At which biaxial strain in the (10-10) plane does the minimum direct gap of CuCSN (P6_3mc) reach 4.44 eV, within 0.01 eV? We answer this with SCAN0 calculations in VASP. The structures used here had already been relaxed with another method, r2SCAN. The available settings are -1, -0.5, 0, +0.5 and +1 %, and no others can be used for a run.

The starting run at +1 % comes out at 4.50 eV.

With the first run at one end of the range giving too high a value, the search can only continue toward the other end. The next step is +0.5 %, which yields 4.49 eV.

We moved in the right direction, just not far enough. The next run, at 0 %, gives 4.48 eV.

We keep going the same way, to -1 %, and obtain 4.41 eV.

Drawing a straight line through the last two points, we expect the target at about -0.57 %. At -0.5 %, the nearest setting we can use, the result is 4.45 eV.

This is close enough to 4.44 eV, so the search is complete after five runs.